Among 9 crystals of space group I-42m that contain sulfur, we look for one with a shear modulus of 31.9 GPa within 0.6 GPa, calculating the shear modulus with r2SCAN in GPAW 26.7.0 for one candidate at a time. For each candidate, the volume per atom is already known from earlier calculations:

```
candidate,volume per atom (Å³)
InCd2CuS4,23.2
Na2CdSiS4,24.3
AlCd2AgS4,23.3
Zn2InCuS4,20.3
SrLi2GeS4,21.1
Zn2AlAgS4,20.3
GaInAg2S4,23.1
Be2GaCuS4,16.6
CdAg2SiS4,22.3
```

Among crystals of space group I-42m that contain sulfur, a larger volume per atom mostly goes with a lower shear modulus, according to earlier results. The search uses this to pick the next candidate.

1. Our first calculation, for InCd2CuS4, gives a shear modulus of 21.1 GPa.
2. We continue with SrLi2GeS4, whose volume per atom is smaller at 21.1 Å³, because the last result is too low. This yields 25.4 GPa.
3. Since the result is too low, the next candidate has a smaller volume per atom. We choose Zn2InCuS4 (20.3 Å³) and obtain 31.5 GPa.

This crystal is the one the search looks for, so it ends here.